### Choosing the share of As replaced by P that gives In2CdSnAs4 (I-42m) a wanted band gap

The task is to find the share of As replaced by P that gives In2CdSnAs4 (I-42m) a band gap of 0.183 eV. The result may differ from the target by 0.040 eV. Each run uses r2SCAN+D3(BJ) in GPAW. The structures used here were not relaxed with the same method. Their relaxation had been done with r2SCAN. We can run calculations at the following settings only: 0, 25, 50, 75 and 100 %.

The first setting tried is 75 %. The calculation gives 0.657 eV. The first value lies above the target. One run cannot tell which way to move. A second run at 25 % gives 0.208 eV. The result lies within the tolerance. The search took two runs in total.